The question here is at which pressure the density of Ga2PN (P3m1) reaches 5.341 g/cm³, within 0.020 g/cm³. Calculations with PBEsol in VASP are used to answer it. Calculations are available only at the following settings: 0, 2.5, 5 and 10 GPa.

We begin at 0 GPa and obtain 4.935 g/cm³. With the result too low, we can rely on a simple physical fact: pressure raises the density. The setting that this suggests next is 2.5 GPa, and it gives 5.043 g/cm³.

A straight line through the last two runs reaches the target at about 9.4 GPa. The nearest available setting is 10 GPa, which gives 5.327 g/cm³. Since this agrees with 5.341 g/cm³ within the tolerance, the search is complete after three runs.